This search aimed to find, among 12 crystals of three elements, one whose volume per atom came within 0.600 Å³ of 25.439 Å³. Each candidate was calculated in turn with rev-vdW-DF2 using VASP. For all candidates, the mean atomic mass had already been established. It is listed below.

| candidate | structure | mean atomic mass (u) |
|---|---|---|
| TeH2O3 | P1 | 30 |
| Cd4SeS3 | P4/mmm | 78 |
| Sc2GaCu | P4/mmm | 56 |
| Bi2SO2 | R3m | 96 |
| Bi2TeSe | P3m1 | 156 |
| V2TeS3 | P3m1 | 54 |
| Al4Ni3Rh | P4/mmm | 48 |
| Sn3Se4S2 | P3m1 | 82 |
| W3MoS8 | P-6m2 | 75 |
| In2SeS | Pnma | 85 |
| WMoTe4 | P3m1 | 132 |
| Sc2Te2S | Cm | 75 |

In selecting candidates, I relied on the trend found earlier for crystals of three elements: those with a higher mean atomic mass mostly showed a larger volume per atom.

1. First, Sc2GaCu was calculated, with a result of 17.813 Å³.
2. As the result lay below the target, Bi2SO2 was taken next for its higher mean atomic mass of 96 u, and it gave 19.317 Å³.
3. This was too low, so a crystal with a higher mean atomic mass was tried next: WMoTe4, with a mean atomic mass of 132 u. It gave 25.404 Å³.

It was thus the crystal the search had aimed at, and no further candidates were examined.